**Matching a wanted formation energy within a set of crystals that contain niobium**

Which of 14 crystals that contain niobium has a formation energy of −0.3978 eV/atom, within 0.0900 eV/atom? The formation energy is calculated for one candidate at a time with r2SCAN in the unnamed code.

For each candidate, the mean nearest-neighbour distance has already been calculated. These values are as follows.

```
candidate            mean nearest-neighbour distance (Å)
ZrTiNbN3 (P3m1)                                     2.19
TaNbW2Si8 (P-1)                                     2.63
Hf5Nb2N7 (C2/m)                                     2.21
KScNb2O6 (P4/mmm)                                   2.13
Nb4SeS3 (P-6m2)                                     2.54
Ta3NbGa4O16 (I-42m)                                 1.97
MgNbMo2 (P2/m)                                      2.71
Hf2Ti2NbC5 (Imm2)                                   2.23
Ta2NbMoC3 (Pm)                                      2.16
NbBiO4 (Cmmm)                                       2.04
Zr2NbCN2 (P3m1)                                     2.25
NbAlPtRu (P4mm)                                     2.62
TaNb2P3 (P2/m)                                      2.48
Ti2NbRu4Mo (Pmmm)                                   2.65
```

Previous calculations on crystals that contain niobium show that a higher formation energy is mostly found together with a larger mean nearest-neighbour distance. The next candidate is chosen with this in mind.

For the first candidate, Ta3NbGa4O16, the formation energy comes out as −2.5847 eV/atom.

The last value being too low, NbAlPtRu follows, with a larger mean nearest-neighbour distance of 2.62 Å. It returns −0.7146 eV/atom.

The result is too low, so a crystal with a larger mean nearest-neighbour distance is taken next: MgNbMo2, with a mean nearest-neighbour distance of 2.71 Å. It gives 0.2227 eV/atom.

Drawing a straight line through the last two points gives a mean nearest-neighbour distance of approximately 2.65 Å. Among the candidates not yet calculated, Ti2NbRu4Mo (2.65 Å) is nearest, and it gives −0.4261 eV/atom.

This crystal therefore meets the requirement, and the search concludes after four runs.